## CoSi2 (fluorite): adjusting the pressure to reach a given mean nearest-neighbour distance

Our question concerns CoSi2 (fluorite): what pressure brings its mean nearest-neighbour distance to 2.3039 Å, give or take 0.0010 Å? To find out, we run PBE calculations in CP2K. The calculations in this exercise can only be run at the following settings: 0, 1.5, 3 and 4.5 GPa.

Our first run is at 0 GPa, and it comes out at 2.3188 Å. Our current result is too high, and we know that pressure usually brings the atoms closer together. This tells us which side of the range to search, and the next run, with 3 GPa, gives 2.3065 Å. We are closer now, but not yet there, so we continue in the same direction to 4.5 GPa and obtain 2.3007 Å. Since 3 GPa and 4.5 GPa are neighbouring settings and neither of their results comes within the tolerance of the target, there is nothing left to try, even though the target of 2.3039 Å lies between them. We therefore record 3 GPa, with 2.3065 Å, as the closest setting, and note that linear interpolation puts the target at about 3.7 GPa.